The question for Co2SiGe (P2_1) is this: at which strain along [010] under uniaxial stress does its volume per atom come to 11.631 Å³, within 0.004 Å³? Calculations with PBE in VASP will tell us. In answering this, we are restricted to the settings at which a run can be made, namely -1, -0.5, 0, +0.5 and +1 %.

We begin at 0 %, where the calculation yields 11.653 Å³. So far the result is too high. Physics tells us that stretching a crystal usually gives it more volume, and following that hint we move to -0.5 %, where the value comes out at 11.630 Å³. This meets the target of 11.631 Å³ within the tolerance, which brings the search to an end.